Locating a target Young's modulus within crystals that contain gallium

From a set of 9 crystals that contain gallium, a crystal with a Young's modulus of 55.67 GPa, within 7.00 GPa, is to be found by successive r2SCAN calculations with the unnamed code. Values of the volume per atom from earlier calculations are given below for all candidates.

```
candidate         volume per atom (Å³)
Ga4PN3 (P-43m)                   13.36
Al4GaInN6 (Cm)                   11.34
AgGaS2 (P3m1)                    18.88
YMgGaSnN4 (Pm)                   14.24
GaIn2P3 (P3m1)                   23.91
MgScGaSnN4 (Pm)                  13.38
GaN (rock salt)                   9.38
TiGa2Ag (I-4m2)                  16.25
HfZn2Ga (P4/mmm)                 16.00
```

For crystals that contain gallium, it is known from earlier results that the Young's modulus is mostly lower where the volume per atom is larger. This relation is applied when candidates are chosen.

MgScGaSnN4 is calculated first and gives 164.20 GPa. As the result is too high, AgGaS2 is calculated next, its volume per atom of 18.88 Å³ being larger. It yields 59.26 GPa. The target of 55.67 GPa is thus met by this crystal, and no further candidates were examined.